Problem: which of 13 crystals that contain oxygen has a volume per atom of 10.920 Å³, within 0.200 Å³? We calculate the volume per atom one candidate at a time, with r2SCAN in the unnamed code. The table below gives the known mean atomic mass of every candidate.

```
candidate  structure  mean atomic mass (u)
AuO           P2_1/c                 106.5
BaZrO3      P6_3/mmc                  55.3
ZnCu5O6         Amm2                  39.9
MgZn3O4         C2/m                  35.6
AgBiO3           R-3                  73.0
Sr2In2O5        Ima2                  53.9
W2S3O3          C2/m                  64.0
GeSn3O8         Cmmm                  46.4
Ba2LaRuO6        R-3                  61.1
Ti3PO2         P-3m1                  34.4
MgAlGaO4        Imma                  26.4
CaHf2SnO6       Amm2                  61.2
Ba2TaRuO6     P4/mmm                  65.3
```

For crystals that contain oxygen, earlier results link the mean atomic mass to the volume per atom. A higher mean atomic mass mostly comes with a larger volume per atom. The search follows this trend.

We start with BaZrO3. The calculation gives 15.459 Å³. The result exceeds the target. The next candidate should have a lower mean atomic mass. We take MgAlGaO4, whose mean atomic mass is 26.4 u, and obtain 9.900 Å³. The linear estimate gives a mean atomic mass of 31.7 u. The best match left is Ti3PO2, at 34.4 u. The calculation gives 11.478 Å³. Consider the range that the search rule and the earlier results allow. The wanted mean atomic mass lies between 26.4 u and 34.4 u. We check the untried candidates against this range. None of them falls inside it. The best result remains 11.478 Å³, obtained for Ti3PO2.